Calculations with r2SCAN in VASP 6.6.1 search 9 crystals with the Heusler structure for a phonon-limited electron mobility at 300 K of 481.5 cm²/(V s), within 10.0 cm²/(V s), one candidate at a time. For the mobility, the bands were fitted to HSE06 in VASP, and the electron–phonon couplings come from a GGA in Quantum ESPRESSO. Earlier calculations supply the band gap for all candidates, and the table below lists them.

| candidate | band gap (eV) |
|---|---|
| Ba2AuSb | 0.91 |
| Sr2AuP | 0.83 |
| Ba2AuP | 0.90 |
| NaLi2P | 1.95 |
| NaLi2As | 1.67 |
| Ba2AuAs | 0.83 |
| Ca2AuP | 0.58 |
| Ba2AgSb | 0.46 |
| NaLi2Sb | 1.19 |

Earlier results indicate that, within crystals with the Heusler structure, the phonon-limited electron mobility at 300 K is mostly lower where the band gap is larger. This trend guides the selection.

We begin with NaLi2P and obtain 142.4 cm²/(V s).

The result falls short of the target. We turn to a crystal with a smaller band gap, Sr2AuP with 0.83 eV, and obtain 378.6 cm²/(V s).

Too low, so we pick a crystal with a smaller band gap. The choice is Ba2AgSb, at 0.46 eV, which gives 476.0 cm²/(V s).

This matches the target of 481.5 cm²/(V s), and the search stops after three runs.